Among 10 films that contain tungsten, I looked for one with a density of states near the Fermi level of 0.34 states/eV per atom within 0.02 states/eV per atom, calculating the density of states near the Fermi level with r2SCAN+SOC in the unnamed plane-wave code for one candidate at a time.

Earlier calculations provide the mean nearest-neighbour distance for each of the candidates. These values are collected in the table below.

```
candidate         crystal structure                   film  mean nearest-neighbour distance (Å)
Ta8W(100)                    I4/mmm                 19.6 Å                                2.779
Nb2W(001)                    I4/mmm                 14.6 Å                                2.760
NbW(010)                       Cmmm                 11.3 Å                                2.748
Ta3WMo2(110)                 P4/mmm                  9.0 Å                                2.729
WGe2(101)                    I4/mmm                  9.2 Å                                2.638
W3Mo(010)                      Cmmm                  4.5 Å                                2.594
Ti2ReWSi2(10-10)                  –  8 Å, W at the surface                                2.490
WB3(10-10)                     R-3m                  4.5 Å                                1.794
Ta4W(100)                      I4/m                  3.6 Å                                2.666
Zr2WSi2(100)                 P4/mbm                 13.3 Å                                2.573
```

The choice of candidates was guided by earlier results for films that contain tungsten, in which a larger mean nearest-neighbour distance was mostly accompanied by a higher density of states near the Fermi level. I started the search with Ti2ReWSi2(10-10), whose density of states near the Fermi level came out as 0.79 states/eV per atom. The value exceeds the target. I therefore chose a candidate with a smaller mean nearest-neighbour distance, namely WB3(10-10) (1.794 Å), and obtained 0.34 states/eV per atom. With this result inside the tolerance, I identified this crystal as the one sought.